We seek, among 10 crystals that contain niobium, a crystal with an elastic constant C12 of 150 GPa to within 3 GPa. Each candidate is calculated in turn with MACE-MPA-0, using MACE.

The volume per atom of each candidate is already known from earlier calculations and is listed in the following table.

```
candidate   structure  volume per atom (Å³)
NbRh           P4/mmm                 16.01
Nb3CoAgMo3         R3                 16.14
NbMoSi           P3m1                 16.11
NbCrCN         P4/mmm                  9.97
TiTaNb2Co8        R3m                 12.70
Nb2NiRuSi2       R-3m                 15.97
TiNbMo2       Heusler                 16.56
Nb3W2Si3     P6_3/mcm                 15.61
TaNbWP3          P3m1                 15.04
Hf3NbC4         Pm-3m                 12.27
```

Earlier results for crystals that contain niobium show that those with a larger volume per atom mostly have a lower elastic constant C12. This guides the choice among the candidates.

We begin with TiTaNb2Co8, for which the calculation gives 173 GPa. Since the result exceeds the target, we turn to a larger volume per atom and take TaNbWP3, with 15.04 Å³, which gives 151 GPa. The value lies within the tolerance, so this is the crystal the search was meant to find.